For WC (P-6m2), we search for the isotropic strain that gives a shortest interatomic distance of 2.139 Å, within 0.010 Å. Each run uses LDA in the unnamed plane-wave code. We pick the answer from -3, 0, +0.5 and +2 %, because those are the only settings we can run.

We start at 0 % and get 2.179 Å. With the value too high, we turn to -3 %, because stretching the lattice lengthens the bonds. This run gives 2.114 Å. No setting reaches 2.139 Å within the tolerance. The target lies between the results for -3 % and 0 %, but neither comes close enough. The closest is -3 %, with 2.114 Å. A straight line between the two results reaches 2.139 Å at about -1.85 %.